For PbSb2Te4 (R-3m), we ask which biaxial strain in the (0001) plane gives a density of 6.68 g/cm³, with a tolerance of 0.01 g/cm³, and answer it with r2SCAN+rVV10 runs in VASP 6.6.1. Runs can be performed at 0, +1.5, +3 and +4.5 %, but not at any intermediate setting.

At 0 %, the first result is 6.84 g/cm³. The result so far is too high. Since stretching a crystal usually lowers its density, we move to +3 %, which gives 6.68 g/cm³. The run at +3 % gives 6.68 g/cm³ and meets the target, so the search ends after two runs.